Screening crystals that contain strontium for a chosen band gap

Goal: among 11 crystals that contain strontium, a crystal with a band gap of 2.603 eV (within 0.100 eV). Each candidate was run singly with rev-vdW-DF2 in CP2K. The calculations started from structures already relaxed with r2SCAN. Before the runs, the mean atomic mass of all candidates was available, as follows.

```
candidate      structure  mean atomic mass (u)
Ba2SrHf3O9        P4/mmm                  69.4
Sr2ZrTiO6           I4/m                  41.0
Sr2AlBiO6          Fm-3m                  50.7
Sr3As4              Fdd2                  80.4
SrZn2Sb2           P-3m1                  92.4
Sr2InPd2            C2/c                 100.6
Sr2CaMgCu4Sb4       C2/m                  81.7
Sr2ZnPd2            C2/c                  90.7
Sr3Zr2HfO9        P4/mmm                  51.2
SrAu5             P6/mmm                 178.7
SrCaTaGaO6           I-4                  47.4
```

Guide for the choice: in earlier results for crystals that contain strontium, those with a higher mean atomic mass mostly had a smaller band gap.

Run 1 was on Sr2AlBiO6. The band gap came to 0.473 eV.

The last result was below the target. Next was Sr2ZrTiO6, chosen for its lower mean atomic mass of 41.0 u, and it gave 2.619 eV.

That matched the target of 2.603 eV within the tolerance, and the search among crystals stopped here.